Which biaxial strain in the plane normal to [001] gives WSe2 (P6_3/mmc) the wanted shortest interatomic distance

I want to know at which biaxial strain in the plane normal to [001] the shortest interatomic distance of WSe2 (P6_3/mmc) reaches 2.554 Å, within 0.001 Å. I answer this with PBE+D3(BJ) calculations in the unnamed plane-wave code. The available runs cover 0, +1.2, +1.8, +2.4 and +3 % and nothing in between.

I start at +1.2 % and get 2.541 Å. At this point the value was too low, and it is known that stretching a crystal usually moves its atoms apart. Following that, I tried +2.4 %, which gave 2.549 Å.

Drawing a straight line through the last two results puts the target at about +3.15 %. At +3 %, the nearest setting I can use, the result is 2.553 Å. This result meets the target within the tolerance, and three runs were enough.